Among 13 crystals that contain chromium, one with a maximum lasting d-shell moment of 2.25 μB, within 0.10 μB, is sought. Candidates are calculated one at a time with PBEsol+DMFT in w2dynamics. These calculations use structures previously relaxed with PBEsol. The DMFT results are for the paramagnetic state at 600 K. The maximum instantaneous d-shell moment of the candidates, taken from earlier calculations, is listed below.

| candidate | structure | max. instantaneous moment of a d shell (μB) |
|---|---|---|
| CrCu5 | Cmmm | 4.14 |
| Cr5Ni | Cmmm | 2.08 |
| ScCrO3 | R3c | 3.03 |
| CrAu4 | C2/m | 4.41 |
| CrN | I4/mmm | 2.92 |
| Cr2Pd5Pt | I4/mmm | 4.11 |
| CrB | I4_1/amd | 1.86 |
| Cr3Pt2W3 | R32 | 2.12 |
| TiCrO3 | R3c | 2.51 |
| Cr5Fe | Cmmm | 2.00 |
| CrS | NiAs type | 3.22 |
| Cr3P4 | Immm | 1.96 |
| Hf8Cr | I4/mmm | 2.10 |

The choice is guided by earlier results for crystals that contain chromium: where the maximum instantaneous d-shell moment is larger, the maximum lasting d-shell moment is mostly larger as well.

The first result, for ScCrO3, is 2.88 μB. The value is too high, so TiCrO3 is tried next for its smaller maximum instantaneous d-shell moment of 2.51 μB. It gives 2.21 μB. The search therefore ends here with the crystal sought.